A search over the biaxial strain in the (001) plane for a wanted maximum zone-centre phonon frequency without LO shift of K2TaNbO6 (P4/mmm)

We look for the biaxial strain in the (001) plane that brings the maximum zone-centre phonon frequency without LO shift of K2TaNbO6 (P4/mmm) to 829.52 cm⁻¹ within 1.00 cm⁻¹, calculating with PBEsol in VASP 6.6.1. The possible settings for a run are limited to -1, 0, +1 and +2 %, so the answer has to be found among these values.

Starting at 0 %, the result is 819.47 cm⁻¹. This is too low. One run does not show which way to move, so a second run is made at +2 %. It gives 837.58 cm⁻¹.

A linear estimate from the last two points puts the target near +1.1 %, so the run is made at +1 %, the closest setting available, and gives 829.05 cm⁻¹. The result lies close enough to the target of 829.52 cm⁻¹, and the search stops after three runs.